Let's find which of 10 crystals that contain tellurium reaches a density of states near the Fermi level of 0.11 states/eV per atom, within 0.01 states/eV per atom. The density of states near the Fermi level of each candidate comes from PBE+rVV10L in VASP, one at a time. The structures weren't relaxed again. They had been relaxed with PBE before. The table gives the mean atomic mass for each candidate, which we have already.

| candidate | mean atomic mass (u) |
|---|---|
| Ag2As2TeSe2S3 (Cm) | 74.7 |
| Zn2SnTe3 (I4/mmm) | 105.4 |
| Cu6TeC (P-6m2) | 65.1 |
| Au6TeC (P-6m2) | 165.2 |
| Li6TeC (P-6m2) | 22.7 |
| Ag6TeC (P-6m2) | 98.4 |
| Cu2As2TeSe2S3 (Cm) | 65.9 |
| Ga2GeTe4 (I-4m2) | 103.2 |
| Au2As2TeSe2S3 (Cm) | 92.6 |
| In2TeN (R-3m) | 92.8 |

For crystals that contain tellurium, the mean atomic mass and the density of states near the Fermi level have mostly risen together in earlier results: a higher mean atomic mass, a higher density of states near the Fermi level. That tells us where to look next.

First we calculate In2TeN. The result is 0.39 states/eV per atom. The value is above the target, so we move to Li6TeC, with its lower mean atomic mass of 22.7 u. It gives 0.11 states/eV per atom. This result falls within the tolerance, which makes this crystal the one being looked for.